## Locating the biaxial strain in the (111) plane at which TiRu (CsCl type) attains a given volume per atom

Using PBE in GPAW, we determined the biaxial strain in the (111) plane required for the volume per atom of TiRu (CsCl type) to equal 14.63 Å³ within 0.03 Å³. Runs are available at 0, +1.2, +2.4 and +3.6 % and at no other settings.

We began at +3.6 %, which yielded 15.21 Å³. It is known that stretching a crystal usually gives it more volume. With the current value too high, the search moved to +2.4 %, where the result was 15.00 Å³. A straight line through the last two points reaches the target at about +0.3 %. The nearest available setting is 0 %, which gave 14.62 Å³. With this value inside the tolerance, the search was concluded.